The task is to pick out, from 15 crystals that contain gallium, a crystal whose band gap is 1.36 eV within 0.20 eV. Candidates are run one after another with mBJ in VASP. Before these runs the structures were relaxed with a different method, r2SCAN.

Each candidate's mean atomic mass, known beforehand, is listed below.

```
candidate,structure,mean atomic mass (u)
SrCaNbGaO6,I-4,38.63
AlGa2SbAs2,Imm2,73.01
Ga2BSbAs2,P3m1,70.31
Sc4GaIn3N8,Pm,44.13
Ga6As5N,P31m,67.25
AlGa2In3N6,Cm,49.58
Al4Ga2As3P3,Pm,47.09
Al3GaIn2Sb6,Cm,92.57
LuGaO3,Pnma,58.54
AlGa4In3N8,Pm,47.65
MgZnGa4O8,F-43m,35.47
AlGa3Sb3As,Amm2,84.54
Al3GaO6,Cm,24.67
AlGa3Sb2As2,Amm2,78.69
GaIn5As3P3,Cm,80.13
```

Earlier results for crystals that contain gallium show that those with a higher mean atomic mass mostly have a smaller band gap. Used this to choose the next candidate.

Run 1: LuGaO3, with a band gap of 5.83 eV. Since the last result is too high, tried Al3GaIn2Sb6 (a higher mean atomic mass, 92.57 u) and got 1.01 eV. The last two results, joined by a straight line, meet the target at a mean atomic mass of about 90.10 u. Of the remaining crystals, AlGa3Sb3As (84.54 u) is closest. It gives 0.30 eV. The result for AlGa3Sb3As runs counter to the rule and away from the target, which shows the mean atomic mass is not all that matters. The search goes on. Since the last result is too low, tried AlGa2SbAs2 (a lower mean atomic mass, 73.01 u) and got 1.26 eV. This is the crystal sought (target 1.36 eV). Search stopped after four runs.